The mean nearest-neighbour distance of Li2O (antifluorite) is to be brought to 1.945 Å, within 0.003 Å, by choosing the shear strain between [001] and [110]. PBEsol calculations in the unnamed plane-wave code are used. The possible settings are 0, +2.25, +4.5 and +6.75 %. Values between them were not calculated.

The first run, at 0 %, gives 1.983 Å. A result that is too high at an extreme setting leaves settings on one side only. The search therefore continued with +4.5 %. This run gave 1.944 Å. This is close enough to the target. The search took two runs in all. Interpolating between the runs, exactly 1.945 Å corresponds to about +4.38 %.